The search covers 9 films that contain indium. For each candidate, VASP 6.6.1 calculates the surface energy with PBE. The target is 2.44 J/m², with a tolerance of 0.03 J/m².

Earlier calculations provide the starting data. The table lists the mean nearest-neighbour distance for each candidate.

| candidate | crystal structure | film | mean nearest-neighbour distance (Å) |
|---|---|---|---|
| Ga2InAsP2(100) | Imm2 | 4.0 Å | 2.3777 |
| InAs(010) | rock salt | 10.2 Å | 2.8031 |
| In2O3(10-11) | R-3c | 9.2 Å | 2.0868 |
| InAg3(100) | C2/m | 15.1 Å | 2.9216 |
| In2Ag(101) | I4/mcm | 4.5 Å | 2.9125 |
| Al2GaInN4(100) | I-4 | 11.5 Å | 1.8975 |
| InP(110) | zinc blende | 8.3 Å | 2.5533 |
| AlGaInP3(11-20) | P3m1 | 4.0 Å | 2.3458 |
| NaIn(001) | Fd-3m | 9.3 Å | 3.2300 |

The choice of candidates is guided by earlier results for films that contain indium. In these, the surface energy is mostly lower when the mean nearest-neighbour distance is larger.

The first candidate is InAs(010). Its surface energy comes out as 0.47 J/m². The target is higher than this result. The next choice is In2O3(10-11), whose mean nearest-neighbour distance is smaller, at 2.0868 Å. It gives 1.32 J/m². The result lies below the target. The search moves to a smaller mean nearest-neighbour distance. The next candidate is Al2GaInN4(100), with 1.8975 Å. It yields 2.42 J/m². This crystal meets the tolerance. The search among candidates is complete.